The task is to find which of 11 crystals that contain zinc has an effective electron mass of 0.382 mₑ, to within 0.020 mₑ. Calculations with rev-vdW-DF2 in VASP 6.6.1 give the effective electron mass of one candidate at a time.

Earlier calculations supply the minimum direct gap for all candidates, and the table below lists them.

```
candidate,minimum direct gap (eV)
ZnPb2I6 (P3m1),1.69
ZnSn3O4 (R3m),1.48
Zn5Sn3TeSe7 (Pm),1.40
ZnSn2O3 (P4mm),1.56
ZnPbSe2 (Cm),0.99
ZnPbSeS (P6_3mc),1.19
Zn2SO4 (P2/c),3.08
ZnGeO2 (Cmc2_1),2.05
ZnSnO2 (Aem2),2.07
Zn2TeS (P-4m2),0.84
ZnPbSe2 (R3m),1.02
```

Earlier results indicate that, within crystals that contain zinc, the effective electron mass is mostly larger where the minimum direct gap is larger. This trend guides the selection.

1. We begin with ZnPbSe2 (Cm) and obtain 0.153 mₑ.
2. That is too low, so the next candidate has a larger minimum direct gap: ZnSn2O3, at 1.56 eV. It gives 0.921 mₑ.
3. The linear estimate from the two latest results points to a minimum direct gap near 1.16 eV. The closest remaining candidate is ZnPbSeS, at 1.19 eV, which yields 0.293 mₑ.
4. A straight line through the last two results puts the target at a minimum direct gap of about 1.24 eV. Of the candidates left, Zn5Sn3TeSe7 comes nearest with 1.40 eV, and it gives 0.377 mₑ.

This meets the target of 0.382 mₑ, so this crystal is the one sought.